### Required biaxial strain in the (0001) plane for a given band gap of In2SeS (P-6m2)

I need the biaxial strain in the (0001) plane at which In2SeS (P-6m2) has a band gap of 0.90 eV, with a tolerance of 0.04 eV. To find it I ran r2SCAN+D3(BJ) calculations in GPAW at several settings. For this check, calculations are possible at -2, -1, 0, +1 and +2 % only, and I cannot add intermediate settings.

Starting point: 0 %, with a result of 0.98 eV. This is above the target, but one run alone does not show the trend. The second run, at -2 %, gives 1.36 eV. The change went the wrong way, so the next setting is +2 %, on the opposite side. It yields 0.61 eV. The runs at 0 % and +2 % bracket the target. The next run, at +1 %, gives 0.80 eV. I have to report that none of the settings fits. 0 % and +1 % are neighbours and bracket 0.90 eV, but both are outside tolerance. Of the two, 0 % is closer at 0.98 eV. A linear estimate between them gives about +0.4 %.